### Finding the pressure that gives NiSi2 (fluorite) the wanted lattice parameter a

I looked for the pressure that brings the lattice parameter a of NiSi2 (fluorite) to 5.393 Å, within 0.007 Å, using PBEsol in Quantum ESPRESSO. Runs are limited to 0, 4, 8, 12 and 16 GPa, and no other settings are available.

First run: 12 GPa, giving 5.274 Å. The value so far is too low. Since pressure usually shortens the lattice parameters, the next setting to try is 4 GPa, which gave 5.347 Å. The linear estimate from the last two runs is about −1.0 GPa. I used the nearest available setting, 0 GPa, and got 5.390 Å. This one is inside the tolerance, which ends the search.